The runs below search 8 films that contain tellurium for one whose electron affinity is 2.7 eV, allowing 0.1 eV either way. Each run covers one candidate and uses PBEsol in Quantum ESPRESSO. The geometries were not relaxed with the method used for the values here, but with PBE.

For each candidate, the band gap is already known from previous calculations. These values are listed below.

| candidate | crystal structure | film | band gap (eV) |
|---|---|---|---|
| AgInTe2(100) | P-42_1m | 14.7 Å | 0.787 |
| Ge2TeS(010) | Cm | 8.1 Å | 0.908 |
| SnPbTeSe(11-20) | R3m | 8.9 Å | 0.821 |
| In2TeC(11-20) | R3m | 8.0 Å | 0.623 |
| SrCdGeTe4(100) | – | 13 Å, Te at the surface | 0.578 |
| Pb3TeSe2(100) | Immm | 8.9 Å | 0.787 |
| SrCaTeS(11-20) | R3m | 11.0 Å | 1.587 |
| BeTe(11-20) | wurtzite | 16.0 Å | 2.113 |

Within films that contain tellurium, previous results show an opposite trend between the two properties: as the band gap increases, the electron affinity mostly decreases. The next candidate is chosen with this in mind.

The first candidate is In2TeC(11-20), and its electron affinity comes out as 4.3 eV. That is above the target. The next candidate therefore has a larger band gap: SrCaTeS(11-20), at 1.587 eV, which gives 2.7 eV. This crystal fits the search, and no further candidates are needed.